To find the biaxial strain in the (001) plane that gives Ni2AuSn (P4/mmm) a density of 12.405 g/cm³ within 0.010 g/cm³, I ran r2SCAN calculations in the unnamed plane-wave code. Settings other than 0, +1.2, +2.4 and +3.6 % cannot be run.

Run one, at 0 %: 12.442 g/cm³.

The value so far is too high. Since stretching a crystal usually lowers its density, the next run was +1.2 %, which gave 12.384 g/cm³. No setting reaches the target of 12.405 g/cm³ within the tolerance. The target lies between the results for 0 % and +1.2 %, which are neighbouring settings, but neither result is close enough. The closest is +1.2 %, at 12.384 g/cm³. A straight line between the two results reaches 12.405 g/cm³ at about +0.8 %.